Calculations with PBE in CP2K 2026.2 are used, one candidate at a time, to find which of 14 crystals that contain yttrium has a density of states near the Fermi level of 0.500 states/eV per atom to within 0.040 states/eV per atom.

For each candidate, the mean nearest-neighbour distance is already known from earlier calculations and is given in the following table.

| candidate | structure | mean nearest-neighbour distance (Å) |
|---|---|---|
| YAuO2 | P3m1 | 2.3253 |
| YNiBC | P4/nmm | 1.8815 |
| Y2Zr3Al3 | Amm2 | 2.9482 |
| YNb | Cm | 2.9159 |
| LuYCu2 | Heusler | 2.9837 |
| YSc | WC type | 3.3795 |
| Y4Te2Se | R-3m | 3.0088 |
| LaYTi2O6 | P4/mmm | 2.1124 |
| YTiGe | P4/nmm | 2.8387 |
| YAg2 | I4/mmm | 3.0449 |
| YSi2 | P6/mmm | 2.6001 |
| Y4Pd4SiBi | P4/m | 2.8325 |
| Y2GaSn2Bi | Amm2 | 3.0543 |
| KYPt2As2 | Pmm2 | 2.7001 |

Within crystals that contain yttrium, earlier results show that the density of states near the Fermi level is mostly higher where the mean nearest-neighbour distance is larger. This tendency guides the selection.

1. With Y2Zr3Al3 as the first candidate, the result is 0.838 states/eV per atom.
2. The result is too high, so the next candidate should have a smaller mean nearest-neighbour distance: KYPt2As2, at 2.7001 Å, which gives 0.490 states/eV per atom.

Here the tolerance is met, and this crystal is the one that was looked for.